Using PBEsol in CP2K, we go through 11 crystals that contain aluminium one at a time, looking for an effective hole mass of 2.7 mₑ within 0.1 mₑ. The crystal structures had been relaxed beforehand, using r2SCAN.

The table lists the band gap of each candidate, as known from earlier calculations.

| candidate | band gap (eV) |
|---|---|
| Al2In3As3P2 (Cm) | 0.755 |
| AlGa5P6 (C222) | 1.482 |
| LuAlO3 (R-3c) | 3.218 |
| Al3In2P5 (R3m) | 1.010 |
| BaHfAl2O6 (I-42m) | 3.419 |
| Sc2AlBiO6 (R3) | 2.655 |
| Sc2AlGaO6 (R3) | 4.289 |
| AlAgSeS (I2_12_12_1) | 1.415 |
| AlGa3As3P (Amm2) | 0.800 |
| SrTiAl2O6 (R32) | 1.889 |
| YScAl2O6 (P-3m1) | 3.858 |

For crystals that contain aluminium, earlier results suggest a simple rule: a larger band gap mostly means a larger effective hole mass. We follow it here.

The first candidate, AlGa3As3P, comes out at 0.1 mₑ. The value is too low. Going to a larger band gap, the next candidate is Sc2AlBiO6 at 2.655 eV, giving 5.5 mₑ. A linear estimate from the last two results points to a band gap of roughly 1.693 eV. The closest remaining candidate is SrTiAl2O6, at 1.889 eV, which gives 1.3 mₑ. Let's close this search. Our rule and the runs so far tell us the right crystal should sit between 1.889 eV and 2.655 eV in band gap. There is no remaining candidate in that interval. Of everything we computed, SrTiAl2O6 came closest, with 1.3 mₑ.